This search looks for the strain along [100] under uniaxial stress that brings the transverse strain of Sc5AlN6 (C2/m) to −0.117 %, within 0.020 %, using PBE in VASP. Calculations are available at -1, -0.5, +0.5 and +1 % and at no other settings.

Run one is at −1 % and gives 0.219 %. Next run: −0.5 %, chosen because the value is too high and a crystal that is stretched in one direction usually shrinks across it. It gives 0.108 %. Following a straight line through the last two runs, about +0.51 % should hit the target. At +0.5 %, the nearest setting available, the result is −0.107 %. Target reached within the tolerance after three runs, so no further runs are needed.